## Finding the pressure that gives ZnW6SiSe6 (P-6) its wanted lattice parameter c

For ZnW6SiSe6 (P-6), we search for the pressure that brings the lattice parameter c to 4.5474 Å, within 0.0030 Å. Each run uses PBE in VASP. Only the settings 0, 3, 6 and 9 GPa are available for a run, and the search stays within them.

A first run at 0 GPa returns 4.6006 Å. At this point the value is too high. The next run uses 3 GPa, because pressure usually shortens the lattice parameters, and it gives 4.5826 Å.

From a straight line through the last two points, the target lies at about 8.9 GPa. The nearest setting, 9 GPa, gives 4.5485 Å. The search ends here, since the result matches 4.5474 Å within the tolerance.